Calculations with HSE06 in VASP are used to find out which biaxial strain in the (0001) plane brings the minimum direct gap of AlGa2InO6 (P-3m1) to 3.90 eV, to within 0.01 eV. Before these calculations, the crystal structures were relaxed with PBEsol, which is another method. Only a fixed set of settings is available for the runs, namely -1, -0.5, 0, +0.5 and +1 %.

The search starts at 0 %, where the result is 3.95 eV.

The value is above the target. Since a single run does not show the direction, a second run at +1 % is needed, and it gives 3.85 eV.

From the last two runs, a straight line would reach the target near +0.50 %. Since the nearest available setting is +0.5 %, the next run uses it and gives 3.90 eV.

With this value inside the tolerance, the search is finished.

The following table gathers every run from this section, listed in the order they were made.

| strain (%) | minimum direct gap (eV) |
|---|---|
| 0 | 3.95 |
| 1 | 3.85 |
| 0.5 | 3.90 |